Finding the biaxial strain in the (001) plane that gives ZnNiCu2 (P4/mmm) its wanted mean nearest-neighbour distance

The task: find the biaxial strain in the (001) plane that gives ZnNiCu2 (P4/mmm) a mean nearest-neighbour distance of 2.4844 Å, within 0.0040 Å. We use CHGNet 0.3.0 in the chgnet package. Only the settings -1.6, -0.8, 0, +0.8 and +1.6 % are available for a run, and the search stays within them.

The search begins at −0.8 %, which gives 2.5065 Å. So far the value is too high. We know that stretching a crystal usually moves its atoms apart. This points to −1.6 % as the next setting, and it yields 2.4863 Å. This lies within the tolerance, so the search stops after two runs.